The aim is to find, among 11 crystals of two elements, a crystal whose bulk modulus is 306.63 GPa within 10.00 GPa. Each candidate is calculated in turn with r2SCAN in the unnamed plane-wave code.

The following values of mean nearest-neighbour distance for the candidates come from earlier calculations.

\begin{tabular}{lr}
\hline
candidate & mean nearest-neighbour distance (Å) \\
\hline
SiO2 (P4\_2/mnm) & 1.7601 \\
WB (I4\_1/amd) & 2.1021 \\
ThAg2 (P6/mmm) & 2.9653 \\
SiGe5 (P-3m1) & 2.4258 \\
YP (rock salt) & 2.8415 \\
Na2Se (P6\_3/mmc) & 2.9448 \\
Mg2C (antifluorite) & 2.3479 \\
LiCd3 (Cu3Au type) & 3.0467 \\
Mg3P2 (P-3m1) & 2.5823 \\
Li2In (Cmcm) & 2.8187 \\
Rb2O (antifluorite) & 2.9222 \\
\hline
\end{tabular}

Within crystals of two elements, mean nearest-neighbour distance and bulk modulus mostly move in opposite directions in earlier results, with a larger mean nearest-neighbour distance giving a lower bulk modulus. This guides which candidate comes next. First up is Mg3P2, with a result of 65.69 GPa. That is too low, so a crystal with a smaller mean nearest-neighbour distance comes next: SiO2, with 1.7601 Å. It gives 310.39 GPa. Its result matches the target of 306.63 GPa within the tolerance, and the search stops after two runs.